Goal: the biaxial strain in its plane where SnS2 (single layer)'s film height comes to 2.84 Å, within 0.01 Å. Calculations are done with PBEsol in GPAW. The choice of setting is limited to 0, +1, +2 and +4 %.

We begin at 0 % and get 2.95 Å. The first run sat at an end of the range. Its value was too high. So only the settings on one side are left. We try +2 % next and get 2.90 Å.

A straight line through the last two runs reaches the target at about +4.4 %. The nearest available setting is +4 %. It gives 2.84 Å. This is within the tolerance of the target value. We stop here after three runs.